One candidate at a time, PBE calculations in the unnamed code give the volume per atom of 15 crystals of space group Pmm2, until one reaches 16.523 Å³ within 0.600 Å³. The known mean atomic mass of the candidates is as follows.

```
candidate     mean atomic mass (u)
AlIn3As2P2                   72.90
Hf2TiMoSi4                   76.64
MnCo2Pt                      91.97
AlAg6As                      93.64
AlAg6Sb                      99.50
Hf11VO24                     66.62
LaGdGe2Sn2                  113.14
Zr3Co2Ni2Si5                 54.11
AlAg6Bi                     110.40
TaVSnC                       90.65
Zr2HfGeS8                    57.50
NaBiTeS                      97.91
HfTi2TaSi4                   70.94
Zr2HfSnO8                    50.64
In4Co5NiAgPd                 85.58
```

Earlier results for crystals of space group Pmm2 show that those with a higher mean atomic mass mostly have a larger volume per atom. The search uses this to choose the next candidate. The first run, for Zr3Co2Ni2Si5, yields a volume per atom of 15.746 Å³. With the value too low, Hf11VO24 follows, with a higher mean atomic mass of 66.62 u. It yields 11.315 Å³. For Hf11VO24, the result moved the wrong way. The mean atomic mass is therefore not the only factor, and the search continues. To raise the result, the search moves to a higher mean atomic mass, choosing In4Co5NiAgPd (85.58 u). Its result is 17.113 Å³. The value meets the target 16.523 Å³ within the tolerance, so this crystal is the result of the search.